**Finding a crystal with a chosen volume per atom among crystals of space group R-3m that contain lead**

Among 9 crystals of space group R-3m that contain lead, we look for one with a volume per atom of 30.899 Å³ within 0.600 Å³, calculating the volume per atom with LDA in VASP 6.6.1 for one candidate at a time.

The mean atomic mass of each candidate is already known and appears in the following table.

```
candidate   mean atomic mass (u)
La2ZnAg4Pb                 122.7
SnPbTe2                    145.3
Pb4Te3Se                   161.3
Mg3CdPb2O8                  52.0
SiPb3S8                     75.5
Pb2SeS                     131.4
BaPb3                      189.7
La2GaAg4Pb                 123.3
Pb2HN                      107.4
```

The choice follows a trend from earlier results for crystals of space group R-3m that contain lead: where the mean atomic mass is higher, the volume per atom is mostly larger as well.

Our first calculation, for Mg3CdPb2O8, gives a volume per atom of 12.260 Å³. The result is too low. A higher mean atomic mass points to Pb4Te3Se, with 161.3 u, and the calculation gives 31.286 Å³. This crystal meets the target of 30.899 Å³, and the search stops.